This section determines the strain along [0001] under uniaxial stress for which CoIr (R-3m) attains a transverse strain of 0.220 %, to within 0.040 %, using PBEsol calculations in Quantum ESPRESSO. The calculations are possible at the settings -2.4, -1.2, +1.2 and +2.4 % and at no others.

The initial run is made at -2.4 % and gives 0.468 %. A crystal that is stretched in one direction usually shrinks across it, as is known from physics. With the current value too high, this fixes the side on which the next setting lies, and +1.2 % was therefore run. Its result was -0.193 %.

A linear estimate from the last two points puts the target at roughly -1.0 %. The next run is therefore made at -1.2 %, the nearest available setting, and gives 0.217 %. With this result the target of 0.220 % is met within the tolerance, and the search ends.